Target: a mean nearest-neighbour distance of 1.978 Å ± 0.003 Å for MgO (P6_3/mmc), by adjusting the pressure. Calculations: PBEsol, VASP. Runs are only possible at the settings 0, 4, 8, 12 and 16 GPa.

The search begins at 4 GPa, with a result of 1.996 Å. Pressure usually brings the atoms closer together. With the value so far too high, the search continues at 8 GPa, which yields 1.978 Å. This is within the tolerance, so the search ends.